Using WC in SIESTA, I looked for the pressure at which the band gap of SrSnO3 (cubic perovskite) equals 1.434 eV to within 0.060 eV. I could only run the calculations at 0, 4, 8 and 16 GPa, so the answer has to come from those settings.

At 4 GPa, the result is 1.132 eV. The value is below the target. With only one point I cannot yet tell the direction, so my second run is at 8 GPa, giving 1.417 eV. That is close enough to the target of 1.434 eV, so the search ends after two runs.